Target: a shear modulus of 34.56 GPa, give or take 5.00 GPa. Candidates: 10 crystals of four elements. Method: PET-MAD-S 1.6+D3(BJ) in UPET, one crystal per run. Earlier calculations give the volume per atom for each candidate, as follows.

```
candidate	structure	volume per atom (Å³)
YSc2AlN4	P2/m	11.42
BaZnAsF	P4/nmm	21.07
SiBPN4	R3	11.65
BiSb3Te2Se4	Cm	29.28
Rb2MgZnF6	P4/mmm	13.42
ZrHf3Te3Se5	Pm	27.09
W2MoSi4Ge2	C2	13.58
HfTi2Si3C6	Cm	12.00
AlGa3TlAs5	R3m	23.93
Mg2SiSnN4	I-4	12.07
```

For crystals of four elements, earlier results point one way: a larger volume per atom mostly comes with a lower shear modulus. The choice of candidate follows this. We start with SiBPN4, which gives 92.04 GPa. Since that is too high, we pick a crystal with a larger volume per atom, namely BaZnAsF at 21.07 Å³. It gives 31.28 GPa. That settles it. This crystal is the one looked for.